## Which of the films with (010) faces has the wanted electron affinity

Target: an electron affinity of 3.784 eV, within 0.070 eV. Candidates: 11 films with (010) faces. Each is calculated in turn with PBEsol in VASP. Earlier calculations give the band gap of each candidate:

| candidate | crystal structure | film | band gap (eV) |
|---|---|---|---|
| Ag3SnP7(010) | P2_1/m | 16.5 Å | 0.2 |
| Zn2CdHgS4(010) | Cm | 5.9 Å | 2.0 |
| Al3GaP4(010) | Cm | 3.9 Å | 2.1 |
| SnPb5Se6(010) | C2/m | 12.9 Å | 0.5 |
| Ge2SnN4(010) | P2_1/m | 6.4 Å | 0.7 |
| Li2LuBiS4(010) | C2/m | 7.7 Å | 2.4 |
| BaCl2(010) | Pnma | 7.0 Å | 5.2 |
| GaIn2P3(010) | Imm2 | 18.2 Å | 1.0 |
| MgCd3Ge4N8(010) | – | 14 Å, Mg at the surface | 1.1 |
| AlGa2As3(010) | Cm | 12.1 Å | 0.9 |
| Na2ZnSnO4(010) | C2/m | 6.3 Å | 1.3 |

For films with (010) faces, earlier results indicate that the electron affinity is mostly smaller where the band gap is larger. The search uses this to decide which candidate to try.

GaIn2P3(010) is calculated first. It gives 4.053 eV.

This is too high. The next candidate is Na2ZnSnO4(010), whose band gap is larger, at 1.3 eV. It gives 3.791 eV.

This crystal meets the target. Done.